The question here is which of the 10 crystals of space group Cmm2 comes to a mean nearest-neighbour distance of 2.62 Å, to within 0.01 Å. Calculations are done one candidate at a time, with EAM in LAMMPS 22 Jul 2025.

Each candidate's mean atomic mass, known in advance, is as follows.

\begin{tabular}{lr}
\hline
candidate & mean atomic mass (u) \\
\hline
Co7Cu & 59.5 \\
FeCo7 & 58.5 \\
Ta2W3Mo & 168.2 \\
TaWMo2 & 139.2 \\
TaW2Mo & 161.1 \\
TaW2Mo3 & 139.4 \\
Ni3Pt5 & 143.9 \\
TaW & 182.4 \\
TaAgW2 & 164.1 \\
W3Mo5 & 128.9 \\
\hline
\end{tabular}

Among crystals of space group Cmm2, a higher mean atomic mass has mostly gone with a larger mean nearest-neighbour distance in earlier results. The search used this as a guide. The first candidate is TaW, with a mean nearest-neighbour distance of 2.77 Å. With the result too high, the next choice is W3Mo5, which has a lower mean atomic mass (128.9 u). The calculation gives 2.73 Å. Too high. Moving to a lower mean atomic mass, the search takes Co7Cu, at 59.5 u, which returns 2.50 Å. The search ended without a match. On the results gathered and the rule that guided the search, the wanted crystal should have a mean atomic mass between 59.5 u and 128.9 u, but none of the untried candidates falls in that range. The closest result was that of W3Mo5, at 2.73 Å.